Search over 16 crystals that contain lanthanum for an effective hole mass of 0.804 mₑ, within 0.050 mₑ. Method: PBE. Program: CP2K 2026.2. One candidate per run. The calculations use structures relaxed beforehand with PBEsol.

Band gap for each candidate, from earlier calculations:

```
candidate,band gap (eV)
LaLuAl2O6 (Fm-3m),3.220
LaYSc2O6 (Fm-3m),2.486
LaScZnO4 (I4mm),0.445
LaScS3 (Pnma),1.733
La4Hf3TiO14 (R-3m),3.352
LaY5Ta2O14 (C2/m),3.572
LaLuAl2O6 (I-42m),3.814
La2ZnSnO6 (P4/mmm),0.877
LaY3O6 (R3),4.325
La2ZnO4 (I4/mmm),0.429
LaLu3O6 (P3m1),3.952
NaLaHf2O6 (I-42m),4.127
LaYGa2O6 (Fm-3m),2.948
LaYScAlO6 (I-4),3.496
La3Ti2N3O4 (I-4m2),0.975
LaTaS2O2 (R-3m),0.449
```

Earlier results for crystals that contain lanthanum show that a larger band gap mostly goes with a larger effective hole mass. This guides the choice. Starting with La2ZnSnO6 gives an effective hole mass of 0.729 mₑ. This is too low. The next candidate is La3Ti2N3O4, whose band gap is larger, at 0.975 eV. It gives 0.580 mₑ. La3Ti2N3O4 goes against the rule of thumb. Its result is further from the target. The band gap alone does not decide. The search continues. A larger band gap should raise the result, so LaScS3 (1.733 eV) follows and gives 0.443 mₑ. For LaScS3, the value moved the wrong way. The band gap is not the only factor. The search goes on. To bring the value up, LaLuAl2O6 (Fm-3m) is chosen for its larger band gap of 3.220 eV. It yields 0.775 mₑ. This is the crystal searched for. The search ends.